## Finding the strain along [100] under uniaxial stress that gives SrCaRu2O6 (I-42m) a chosen uniaxial stress

We look for the strain along [100] under uniaxial stress at which the uniaxial stress of SrCaRu2O6 (I-42m) reaches 1.6 GPa within 0.3 GPa, and answer this with r2SCAN calculations in VASP. The available settings are -2, -1, +1 and +2 %, and no others.

Our first run uses -2 % and returns -2.9 GPa. So far the result is too low, and more stretching needs more tensile stress. The search therefore continues with +1 % and obtains 1.4 GPa. This lies within the tolerance of the target, so the search ends.